This search covers 9 crystals that contain antimony. The target is a mean nearest-neighbour distance of 3.085 Å, within 0.020 Å, and each candidate gets its own vdW-DF-cx run in SIESTA 5.4.2. Known values of the mean atomic mass for the candidates:

```
candidate   structure  mean atomic mass (u)
InBSbN            R3m                  65.3
Ga3In2Sb5       I-4m2                 104.8
GeBiSbTe4       I-4m2                 130.5
Ge2BiSbTe5        R3m                 123.8
GaAlSb2         P-4m2                  85.1
BiSbTe3          P2/m                 142.7
GeBi2Sb2I2       R-3m                 141.1
GaAlSb2           R3m                  85.1
InSbTe3            Cm                 123.9
```

For crystals that contain antimony, those with a higher mean atomic mass mostly have a larger mean nearest-neighbour distance. We use this to choose the next candidate. The first candidate is GaAlSb2 (R3m). Its mean nearest-neighbour distance comes out as 2.610 Å. The value is below the target. We move to a higher mean atomic mass and try InSbTe3 (123.9 u), which gives 2.996 Å. From the last two results, a straight line gives about 132.8 u for the mean atomic mass. We take GeBiSbTe4 (130.5 u) and get 3.028 Å. Fitting a straight line to the last two results points to about 142.3 u in mean atomic mass. Among those left, BiSbTe3 is nearest with 142.7 u. Its result is 3.072 Å. That is the crystal we were after. The search ends.